# Setting the mean nearest-neighbour distance of Zn2CdHgS4 (Cm) through the pressure

Calculations with MACE-MPA-0 in MACE are used to find the pressure that brings the mean nearest-neighbour distance of Zn2CdHgS4 (Cm) to 2.350 Å, within 0.003 Å. Calculations are available only at the following settings: 0, 1.5, 3 and 6 GPa.

The first run, at 3 GPa, gives 2.379 Å. The value so far is too high. Since pressure usually brings the atoms closer together, the next run uses 6 GPa, which gives 2.352 Å. The result meets the target of 2.350 Å within the tolerance, so no further run is needed. The search took two runs.